The ionisation energy of films that contain indium: looking for a match

We search 11 films that contain indium for an ionisation energy of 6.62 eV, allowing 0.05 eV either way. One candidate at a time, the ionisation energy is calculated with HSE06 in VASP. The crystal structures had been relaxed beforehand with PBEsol. Earlier calculations provide the band gap of every candidate, as listed here.

| candidate | crystal structure | film | band gap (eV) |
|---|---|---|---|
| NaInSe2(11-20) | R-3m | 7.9 Å | 2.768 |
| LiInTe2(11-20) | P3m1 | 11.3 Å | 1.709 |
| MgTiIn2N4(11-20) | P-6m2 | 8.8 Å | 1.223 |
| InAs(110) | zinc blende | 6.5 Å | 0.972 |
| InN(10-10) | wurtzite | 12.3 Å | 0.911 |
| InSb(10-10) | wurtzite | 15.9 Å | 1.032 |
| In2AsP(11-20) | R3m | 6.3 Å | 1.035 |
| In2Te5(100) | I4/m | 12.0 Å | 1.683 |
| AlInO3(10-10) | P6_3/mmc | 11.3 Å | 2.818 |
| InAlN2(110) | I-42d | 10.0 Å | 2.144 |
| InCuTe2(110) | I-42d | 4.4 Å | 1.722 |

Earlier results show that, for films that contain indium, the ionisation energy is mostly higher where the band gap is larger. This is the rule we use to pick candidates.

First up is NaInSe2(11-20). Its ionisation energy is 6.05 eV. The value lies below the target, so we turn to AlInO3(10-10), whose band gap of 2.818 eV is larger. It comes out at 6.60 eV. This is the crystal we were looking for.